The goal is a crystal with a mean nearest-neighbour distance of 2.74 Å, within 0.02 Å, from among 8 crystals of the WC type that contain molybdenum. Each candidate is computed separately using PET-OMat-S in UPET.

The table gives the known mean atomic mass for every candidate.

```
candidate  mean atomic mass (u)
MoC                       53.98
MoP                       63.46
MoN                       54.98
NiMo                      77.32
MoAs                      85.44
MoSi                      62.02
CoMo                      77.44
PtMo                     145.52
```

Previous results for crystals of the WC type that contain molybdenum relate the two properties. Those with a higher mean atomic mass mostly have a larger mean nearest-neighbour distance, and this directs the choice.

The search starts with MoC, which gives 2.20 Å.

To raise the value, a candidate with a higher mean atomic mass is taken: PtMo, at 145.52 u. The result is 2.78 Å.

To bring the value down, a candidate with a lower mean atomic mass is taken: MoAs, at 85.44 u. The result is 2.56 Å.

The search yields no result. By the rule of the search and the values obtained so far, the required mean atomic mass is between 85.44 u and 145.52 u. The candidates not yet tried all fall outside this range. The closest value, 2.78 Å, belongs to PtMo.